## Finding the pressure that gives Cu2PF (R-3m) a wanted Fermi velocity

The task is to find the pressure at which the Fermi velocity of Cu2PF (R-3m) reaches 6.240 ×10⁵ m/s, within 0.030 ×10⁵ m/s. We answer it with PBEsol calculations in VASP. Calculations are available only at 0, 2, 4 and 6 GPa, so the answer has to be chosen from among these settings.

At 6 GPa, the first run gives a value of 6.454 ×10⁵ m/s. We started at one end of the available settings, and the value there is too high. Only the settings on the opposite side can help, so the next run uses 2 GPa and yields 6.055 ×10⁵ m/s.

On a straight line through the last two points, the target lies at about 3.9 GPa. The closest setting we can use is 4 GPa, and there the result is 6.252 ×10⁵ m/s. The result agrees with 6.240 ×10⁵ m/s to within the tolerance, and no further runs are needed.